The question is which of 8 crystals that contain aluminium has a longitudinal speed of sound of 4.5 km/s, within 0.1 km/s. I calculated the longitudinal speed of sound with SevenNet-0 in SevenNet, one candidate at a time.

These are the mean nearest-neighbour distance values from earlier calculations, one per candidate:

```
candidate       structure  mean nearest-neighbour distance (Å)
YAlO3                P3m1                               1.9679
AlCoAu               P3m1                               2.5631
BaZrAl2O6          P4/mmm                               2.0179
Al3Co2Ag               Cm                               2.4561
ZnCrAlFe             P4mm                               2.5179
ScAlCu2O4           P-3m1                               1.8986
Mg3Sc2Al3InO12         Cm                               1.9507
K2Al2TeSO2           Pmm2                               2.2193
```

Earlier results for crystals that contain aluminium show that a larger mean nearest-neighbour distance mostly goes with a lower longitudinal speed of sound, so that's a useful guide for picking the next candidate.

First up: Mg3Sc2Al3InO12, with a longitudinal speed of sound of 7.9 km/s. Too high. Moving to a larger mean nearest-neighbour distance, the next candidate is AlCoAu (2.5631 Å), which gives 4.5 km/s. This crystal fits 4.5 km/s, which means the search is over after two runs.